To find the biaxial strain in the (001) plane at which Si2GeC (P-4m2) has a density of states near the Fermi level of 0.164 states/eV per atom (within 0.005 states/eV per atom), I ran a series of PBE calculations in VASP 6.6.1. Runs are possible at -2, -1, 0, +1 and +2 % and at no other settings.

At 0 %, the calculation gives 0.200 states/eV per atom. Because the result is too high and the trend is not yet known, I ran a second calculation at +1 %. The result was 0.167 states/eV per atom. This meets the target within the tolerance. The search is complete after two runs.